# Screening of crystals that contain nitrogen for a wanted effective hole mass

Among 10 crystals that contain nitrogen, one with an effective hole mass of 0.256 mₑ, within 0.010 mₑ, is sought. The effective hole mass is calculated for one candidate after another with r2SCAN in VASP 6.6.1. The geometries were taken from an earlier relaxation with PBE. Earlier calculations give the following values of the band gap for the candidates.

\begin{tabular}{lrr}
\hline
candidate & structure & band gap (eV) \\
\hline
Al3InN4 & P-6m2 & 2.55 \\
Y3Al3In2N8 & Cm & 1.78 \\
Ge2SiN4 & R3m & 2.35 \\
Sc4AlN5 & R-3m & 0.54 \\
YInN2 & P4/nmm & 1.14 \\
Al3InN4 & P3m1 & 1.73 \\
AlN & wurtzite & 4.69 \\
Zn4SiGeSn2N8 & P1 & 1.50 \\
ScAl3In2N6 & P3m1 & 1.08 \\
Al2InP2N & I-4m2 & 0.65 \\
\hline
\end{tabular}

It is known from earlier results for crystals that contain nitrogen that the effective hole mass is mostly larger when the band gap is larger. The search is directed accordingly.

As the first candidate, Zn4SiGeSn2N8 is calculated, and its effective hole mass comes out as 0.488 mₑ.

The result exceeds the target, and a candidate with a smaller band gap is therefore chosen, namely Al2InP2N (0.65 eV). It yields 0.259 mₑ.

This crystal is therefore the one sought, and the search is ended.